The target is a minimum direct gap of 3.137 eV, within 0.200 eV, among 12 crystals that contain lithium. Each candidate is calculated in turn with HSE06, using VASP. The geometries used here come from an earlier relaxation with PBEsol. Below, the candidates appear with their mean atomic mass, which is known in advance.

| candidate | structure | mean atomic mass (u) |
|---|---|---|
| NaLiCu2Se2 | P4mm | 52.5 |
| LiNbCl6 | R-3 | 39.1 |
| LiAuCl2 | P4/mmm | 68.7 |
| LiAgH2O2 | Pma2 | 24.8 |
| Li3TaO4 | I4/mmm | 33.2 |
| KLiTe2 | P6_3/mmc | 75.3 |
| Li5TaO5 | C2/m | 26.9 |
| LiBiO3 | R-3c | 52.8 |
| LiMgP | half-Heusler | 20.7 |
| LiPN2 | I-42d | 16.5 |
| Li2MoSnO6 | R3 | 32.5 |
| Li2ClF | P4/mmm | 17.1 |

Earlier results for crystals that contain lithium show that those with a higher mean atomic mass mostly have a smaller minimum direct gap. This guides the choice among the candidates.

LiAuCl2 comes first. Its minimum direct gap is 1.986 eV. With the result too low, LiBiO3 is chosen for its lower mean atomic mass of 52.8 u. It returns 1.759 eV. Contrary to the rule of thumb, LiBiO3 lands further from the target. Other factors besides mean atomic mass play a part. Since the result falls short of the target, LiNbCl6 follows, its mean atomic mass being lower at 39.1 u. The result is 3.212 eV. The search ends here, since this crystal meets the target of 3.137 eV.